The question for Fe2CoNi3Pt2 (Pmmm) is at which pressure its lattice parameter a reaches 3.560 Å, within 0.004 Å. We answer it with PBEsol calculations in VASP 6.6.1. Only the settings 0, 4, 8 and 16 GPa are available for runs.

At 0 GPa, the starting point, the result is 3.602 Å. Our current value was too high. Physics helps here: pressure usually shortens the lattice parameters. That fixes the side of the next setting, 8 GPa, and the run there gave 3.562 Å. This lies close enough to the target value of 3.560 Å, so no further runs are needed.